This search asks at which pressure Sr6TeCN2 (P4/mmm) reaches a lattice parameter a of 4.89 Å, within 0.01 Å. VASP with PBEsol supplies the values. The available runs use 0, 2, 4 and 6 GPa, and nothing lies in between.

At 0 GPa, the first calculation yields 5.01 Å. The current result is too high. Since pressure usually shortens the lattice parameters, the next run moves to 4 GPa, which gives 4.89 Å. This meets the target of 4.89 Å within the tolerance, after two runs in total.